# Which share of W replaced by Ag gives W (bcc) the volume per atom I want

At which share of W replaced by Ag does the volume per atom of W (bcc) reach 16.74 Å³, within 0.05 Å³? I answered this with PBEsol calculations in VASP. The only settings available for runs are 0, 25, 50, 75 and 100 %.

The first run, at 0 %, gives 15.72 Å³. The next run uses 25 % and gives 15.94 Å³. I chose it because the first run, made at the extreme setting, gave a result that was too low, so only settings on one side were left. Not far enough yet, so the next run is further along at 75 %, which gives 16.25 Å³. I kept going the same way, to 100 %, and got 16.76 Å³. The target of 16.74 Å³ is met within the tolerance, and the search stops. If I interpolate between runs, the setting for exactly 16.74 Å³ is about 99.0 %.